### Finding the biaxial strain in its plane at which OsReO6 (single layer) reaches a target mean nearest-neighbour distance

The task is to find the biaxial strain in its plane at which OsReO6 (single layer) has a mean nearest-neighbour distance of 1.827 Å, to within 0.001 Å. Calculations with PBEsol, performed in VASP 6.6.1, provide the answer. Runs are available at 0, +0.8, +1.6 and +3.2 % and at no other settings.

A first calculation is made at 0 %. The result is 1.821 Å.

It is known that stretching a crystal usually moves its atoms apart. With the present value too low, the search therefore continues with +1.6 %, and the result is 1.833 Å.

A straight line through the last two runs reaches the target at about +0.80 %. The nearest available setting is +0.8 %, which gives 1.827 Å.

Since this is within the tolerance, the search is complete.